# Finding the biaxial strain in the (001) plane that gives LiBiI4 (Imma) a chosen band gap

The biaxial strain in the (001) plane is adjusted until the band gap of LiBiI4 (Imma) lies within 0.004 eV of 1.698 eV. Each run uses PBE+D3(BJ) as implemented in GPAW. The structures were not relaxed at the level used here. They were relaxed beforehand with r2SCAN. The available runs cover the settings -1, -0.5, 0, +0.5 and +1 %. No other setting can be run.

The first run, at 0 %, gives 1.716 eV. The result lies above the target. To find the direction, a second run follows at -1 %, giving 1.757 eV. A linear estimate puts the target at roughly +0.44 %. The nearest setting, +0.5 %, gives 1.696 eV. The target was 1.698 eV, and this result lies within the tolerance. The search therefore ends.